The aim is to find the biaxial strain in the (110) plane giving AgGaS2 (I-42d) a band gap of 1.470 eV, accurate to 0.006 eV. Each run is an SCAN+rVV10 calculation in VASP. The crystal structures were relaxed beforehand with HSE06. Only the settings -1.6, -0.8, 0, +0.8 and +1.6 % are available for runs.

We start at -0.8 %, which gives 1.459 eV.

This is below the target. With only one point, the direction is not yet clear, so we try +0.8 % next, which gives 1.394 eV.

That moved away from the target, so we turn round and try -1.6 %, on the other side, which gives 1.491 eV.

No setting meets the tolerance. The target of 1.470 eV lies between the results for -1.6 % and -0.8 %, which are neighbours among the available settings, but neither is close enough. The nearer of the two is -0.8 %, at 1.459 eV. A straight line between the two results reaches the target at about -1.07 %.